**Solving for share of Ti replaced by Nb at a prescribed maximum zone-centre vibration frequency of TiH2 (fluorite)**

Target: a maximum zone-centre vibration frequency of 1398.9 cm⁻¹ within 1.0 cm⁻¹ for TiH2 (fluorite). Variable: share of Ti replaced by Nb. Calculations: PBEsol, VASP 6.6.1. Given: calculations can be carried out at 25, 50, 75 and 100 % and at no intermediate or further setting.

The first run is at 75 % and gives 1384.5 cm⁻¹. Since the value is too low and one run cannot show the direction, the next run is at 50 %. It gives 1399.2 cm⁻¹. The result lies within the tolerance around the target 1398.9 cm⁻¹. The search stops after two runs. For exactly 1398.9 cm⁻¹, interpolation between runs points to about 50.5 %.